Matching a target maximum zone-centre phonon frequency without LO shift within crystals with the rock-salt structure

I want to find which of 13 crystals with the rock-salt structure has a maximum zone-centre phonon frequency without LO shift of 280.6 cm⁻¹, within 10.0 cm⁻¹. I calculate the maximum zone-centre phonon frequency without LO shift one candidate at a time with PBE in CP2K.

The bulk modulus of each candidate is known from earlier calculations:

| candidate | bulk modulus (GPa) |
|---|---|
| LaSe | 70.5 |
| HfN | 270.4 |
| TaC | 328.1 |
| SiC | 246.7 |
| LaS | 82.8 |
| ScBi | 58.7 |
| AlAs | 80.6 |
| YAs | 77.3 |
| YS | 96.8 |
| GaN | 203.9 |
| VC | 311.5 |
| LuSe | 82.5 |
| LaAs | 66.5 |

I rely on a trend seen in earlier results for crystals with the rock-salt structure: those with a higher bulk modulus mostly have a higher maximum zone-centre phonon frequency without LO shift.

I start with ScBi, which gives 181.8 cm⁻¹. That is too low, so I take a crystal with a higher bulk modulus: YS, with 96.8 GPa. It gives 282.2 cm⁻¹. That matches the target of 280.6 cm⁻¹, so the search ends here after two runs.